This section looks for the pressure at which the volume per atom of CuAgS (Cmcm) is 14.0 Å³, within 0.2 Å³. All runs use PBEsol in Quantum ESPRESSO 7.5. The accessible settings are limited to 0, 5, 10, 15 and 20 GPa, and no intermediate values can be run.

A first run at 20 GPa yields 13.1 Å³.

So far the result is too low, and pressure lowers the volume per atom. This points to 10 GPa as the next setting, which yields 14.1 Å³.

Here the result falls within the tolerance, which concludes the search.

For exactly 14.0 Å³, interpolation between runs gives about 11.00 GPa.